### Finding the pressure that gives MnCo3Ni (R3m) a chosen maximum atomic spin moment

We want to find the pressure at which MnCo3Ni (R3m) has a maximum atomic spin moment of 2.59 μB, with a tolerance of 0.01 μB. To do this, we run r2SCAN calculations in VASP at several settings. The structures themselves come from an earlier relaxation with PBEsol, not from the method used for the properties. Only a fixed set of settings is available for the runs, namely 0, 2, 4 and 6 GPa.

A first run at 2 GPa returns 2.74 μB.

The value is above the target. With only one point we cannot yet say in which direction to move, so we try 4 GPa next and get 2.66 μB.

Assuming the result changes linearly through the last two runs, the target lies at about 5.8 GPa. Using the nearest possible setting, 6 GPa, we obtain 2.59 μB.

The value is within the tolerance, which completes the search after three runs.